At which share of Cl replaced by Br does the formation energy of LiH2ClO (Cmcm) reach -1.3967 eV/atom, within 0.0030 eV/atom? We answer this with PBEsol calculations in VASP 6.6.1. Only the settings 0, 25, 50, 75 and 100 % are available for runs.

Start with 25 %: the result is -1.4170 eV/atom.

We are too low, and a single run says nothing about the direction. So we also run at 50 %, which gives -1.3984 eV/atom.

The result is within the tolerance, so no more runs are needed. The search took two runs.